Among 10 crystals of three elements, which one has a Young's modulus of 150 GPa to within 10 GPa? We calculate the Young's modulus with PET-OMat-S in UPET 0.3.1, taking one candidate at a time.

Earlier calculations provide the mean nearest-neighbour distance of every candidate. These values are collected in the following table.

| candidate | mean nearest-neighbour distance (Å) |
|---|---|
| Hg4SeS3 (Pmm2) | 2.6116 |
| Co10NiPd (P3m1) | 2.4593 |
| InNi2Sn (Heusler) | 2.7364 |
| Zr2Hf3N5 (I4/mmm) | 2.2547 |
| CuAuI2 (R3m) | 2.6627 |
| Fe2CoPd3 (Amm2) | 2.5920 |
| YZn4Al8 (I4/mmm) | 2.6922 |
| Mn3Rh3Sn2 (P4mm) | 2.6749 |
| Sc2AlN3 (P-3m1) | 2.1730 |
| MgMnF6 (Fm-3m) | 1.8555 |

We know from earlier results that, within crystals of three elements, a larger mean nearest-neighbour distance usually comes with a lower Young's modulus, and we let this guide the choice.

For InNi2Sn, the first candidate, the calculation yields 68 GPa.

This is too low, so the next candidate should have a smaller mean nearest-neighbour distance. We take Fe2CoPd3, with a mean nearest-neighbour distance of 2.5920 Å, and obtain 125 GPa.

From a straight line through the two latest results, the target should be near a mean nearest-neighbour distance of 2.5287 Å. The nearest candidate left is Co10NiPd, at 2.4593 Å, with a result of 227 GPa.

Here the search stops with no hit. The rule behind the search, applied to the results gathered so far, calls for a mean nearest-neighbour distance between 2.4593 Å and 2.5920 Å. No candidate left untried lies between these bounds. The best result obtained is still that of Fe2CoPd3, which gave 125 GPa.